### Pressure required for a target volume per atom in FeC5O5 (C2/c)

At which pressure does the volume per atom of FeC5O5 (C2/c) come to 13.535 Å³, within 0.200 Å³? Calculations with PET-OMAD-S+D3(BJ) in UPET 0.3.1 are used to answer this. The available settings are limited to 0, 1.5, 3 and 4.5 GPa.

The search begins at 0 GPa, which gives 15.432 Å³.

So far the result is too high. It is known that pressure lowers the volume per atom. This points to 1.5 GPa as the next setting, and it gives 13.563 Å³.

This meets the target within the tolerance. The search ends after two runs.